# Pressure needed for a chosen lattice parameter c in MnHgPb2O4 (P4/mmm)

Question: at which pressure does the lattice parameter c of MnHgPb2O4 (P4/mmm) reach 9.09 Å, within 0.06 Å? We answer this with PET-OMat-S calculations in UPET. Only the settings 0, 2.5, 5 and 7.5 GPa are available for runs.

The search begins at 0 GPa, with a result of 10.17 Å. So far the result is too high. From physics, pressure usually shortens the lattice parameters. The next setting is chosen on the side this points to. 5 GPa gives 9.10 Å. That is within the tolerance of the target. The search ends here.